The task is to find, among 11 crystals of space group P4/mmm that contain silicon, a crystal whose mean nearest-neighbour distance is 2.673 Å, allowing a deviation of 0.030 Å. We calculate the candidates one after another with PBE in VASP 6.6.1. Before we begin, we collect the known values of mean atomic mass for all candidates in a table.

```
candidate,mean atomic mass (u)
SrSi2PbO6,44.7
La2NiSiO6,46.1
BaIn4Si3,85.1
La2CuSi,92.4
La2PdSiO6,50.8
CoRuSi4,45.4
NiRuSi2,54.0
La2PtSiO6,59.7
Ru2Si5,48.9
ZnPt6Si,158.0
ZrHfSi2,81.5
```

Among crystals of space group P4/mmm that contain silicon, a higher mean atomic mass has mostly gone together with a larger mean nearest-neighbour distance in earlier results. This helps us decide which candidate to try next. For the first run we choose Ru2Si5, and obtain 2.384 Å. Since the value is too low, the next candidate should have a higher mean atomic mass. We take ZrHfSi2 (81.5 u) and find 2.687 Å. This crystal therefore meets the target of 2.673 Å, and the search is complete. It took two runs.